Suppose we want the density of AlRu (CsCl type) to be 8.3 g/cm³, give or take 0.1 g/cm³. What pressure is needed? Calculations with PET-OMat-S, using UPET, will tell us. We are limited to a fixed set of settings here, namely 0, 3, 6 and 12 GPa, so no other values can be chosen.

A first run at 0 GPa returns 7.8 g/cm³. At the moment the value is too low. It helps to recall that pressure raises the density. Following this, we choose 6 GPa, and the result is 8.1 g/cm³. The last two runs define a straight line, which crosses the target near 10.0 GPa. The closest setting on offer is 12 GPa. It gives 8.3 g/cm³. That is close enough to the target of 8.3 g/cm³, and we can stop.